Among 10 crystals that contain aluminium, which one has a transverse speed of sound of 2.9 km/s, within 0.1 km/s? rev-vdW-DF2 calculations in VASP are run for one candidate at a time.

Volume per atom for each candidate, from earlier calculations:

| candidate | structure | volume per atom (Å³) |
|---|---|---|
| KNaAl2Te4 | I422 | 30.301 |
| AlN | wurtzite | 10.543 |
| AlCo | CsCl type | 11.400 |
| AlNi | CsCl type | 11.910 |
| AlGaSbP | Pmm2 | 24.831 |
| AlGaSbAs | Pmm2 | 26.404 |
| AlSb | wurtzite | 29.850 |
| AlIr | CsCl type | 13.582 |
| Ta3AlC | Pm-3m | 15.617 |
| AlBAsN | Amm2 | 16.462 |

For crystals that contain aluminium, earlier results indicate that the transverse speed of sound is mostly lower where the volume per atom is larger. The search uses this to decide which candidate to try.

First candidate: AlGaSbAs, with 2.7 km/s. This is too low. The next candidate is AlGaSbP, whose volume per atom is smaller, at 24.831 Å³. It gives 3.0 km/s. This crystal meets the target. Done.